Using PBEsol in VASP 6.6.1, we vary the biaxial strain in the (001) plane for NbP (I4_1md) until its in-plane stress comes to −3.65 GPa, within 0.40 GPa. Runs are possible only at the following settings: -1, -0.5, +0.5 and +1 %.

The search begins with a run at −0.5 %, which gives −1.63 GPa.

Because more stretching needs more tensile stress, a value that is too high calls for −1 % next. This run gives −3.77 GPa.

That is close enough to the target of −3.65 GPa, and the search stops.

An interpolation between the runs puts the exact value of −3.65 GPa at about −0.972 %.